I want the pressure at which MgZn3O4 (Pmm2) has a lattice parameter b of 6.318 Å, to within 0.010 Å. To find it, I run PBEsol calculations in VASP 6.6.1. Runs are only possible at 0, 5, 10 and 20 GPa.

My first calculation is at 0 GPa, and the result is 6.451 Å.

The result is too high. I know that pressure usually shortens the lattice parameters, so the next setting is 10 GPa. It gives 6.322 Å. This is within the tolerance, so the search ends here after two runs.